The target was a shear modulus of 35.60 GPa, within 7.00 GPa, and the candidates were 14 crystals of space group Pmm2. I calculated them one at a time with r2SCAN in the unnamed code. The table below lists the volume per atom of each candidate, taken from earlier calculations.

| candidate | volume per atom (Å³) |
|---|---|
| AlInAsP | 24.2 |
| Nb5VCoRh | 16.0 |
| BaSrHfTiO6 | 13.4 |
| Al5InP6 | 21.3 |
| TiWC2 | 10.6 |
| TaNbCN | 11.1 |
| VW2MoC4 | 10.1 |
| InAgTeSe | 31.0 |
| CuIrW2 | 14.4 |
| CuIrWMo | 14.3 |
| AlGa3Bi3As | 29.5 |
| TaMoN2 | 10.4 |
| AgIrWMo | 15.3 |
| AlCuRu2 | 13.3 |

In earlier results for crystals of space group Pmm2, the shear modulus was mostly lower when the volume per atom was larger, which I used to pick the next candidate.

First I calculated TaMoN2. Its shear modulus was 198.72 GPa.

That was too high, so I took a crystal with a larger volume per atom next: InAgTeSe, with a volume per atom of 31.0 Å³. It gave 13.57 GPa.

Joining the last two results with a straight line gave about 28.5 Å³ for the volume per atom needed. I picked AlGa3Bi3As (29.5 Å³), the nearest one left, and got 28.33 GPa.

The result was below the target, so the next candidate needed a smaller volume per atom. I chose AlInAsP (24.2 Å³), which gave 38.64 GPa.

Since that was close enough to 35.60 GPa, this crystal was the one sought.